The aim is to find, among 11 crystals of three elements, a crystal whose volume per atom is 16.3 Å³ to within 0.2 Å³. Candidates were calculated one after another using r2SCAN in the unnamed code. Each candidate is listed below together with its known mean atomic mass.

```
candidate	mean atomic mass (u)
GeSnC3 (R3m)	45
Ti5SnC6 (C2/m)	36
Hf3Al3C5 (P6_3/mmc)	61
AlIn3N4 (Cm)	53
NaLuS2 (R-3m)	66
Ta2Nb3P5 (C2/m)	80
Al6CuW (P4/mmm)	51
DyAgO2 (I4_1/amd)	76
Co2CuGe2 (Pmma)	65
Co5RhMo2 (Amm2)	74
TiMo3N4 (Pm-3m)	49
```

Among crystals of three elements, a higher mean atomic mass has in earlier results mostly gone together with a larger volume per atom, and the search makes use of this.

The first candidate is TiMo3N4, whose volume per atom comes out as 9.9 Å³. To raise the result, a candidate with a higher mean atomic mass is needed. DyAgO2, at 76 u, gives 14.4 Å³. The value lies below the target. Ta2Nb3P5, whose mean atomic mass is higher at 80 u, is therefore calculated next and gives 16.3 Å³. Since the value is within the tolerance, this crystal is identified as the one sought, and no further candidates need to be examined.